# Finding the biaxial strain in the (11-20) plane that gives Ti5CN4 (R-3m) the wanted mean nearest-neighbour distance

Here we search for the biaxial strain in the (11-20) plane that gives Ti5CN4 (R-3m) a mean nearest-neighbour distance of 2.07 Å, within 0.01 Å. Each run is a calculation with PET-OMat-S in UPET. For this question, the runs are limited to -3, -2, -1 and 0 %. Other settings cannot be computed here.

The first run, at 0 %, gives 2.13 Å. The current result is too high. We can use what we know, namely that stretching a crystal usually moves its atoms apart, to pick -1 % as the next setting. It gives 2.11 Å.

Following a straight line through the last two runs, the target should be at about -3.0 %. So we try -3 %, the nearest available setting, and get 2.07 Å. This falls within the tolerance, so the search is finished.